**Which biaxial strain in the (001) plane gives Ti7NiSi8 (Pm) the mean nearest-neighbour distance we want**

I ran PET-OMat-S in UPET to find the biaxial strain in the (001) plane at which Ti7NiSi8 (Pm) reaches a mean nearest-neighbour distance of 2.455 Å. The tolerance was 0.001 Å. The runs are limited to -2.25, -1.5, -0.75 and 0 %.

Starting at 0 %, I got 2.469 Å. The current value is too high. The relevant fact here is that stretching a crystal usually moves its atoms apart. Following it, the next setting is -1.5 %. That run gives 2.455 Å. That is close enough to the target of 2.455 Å, and I stopped there.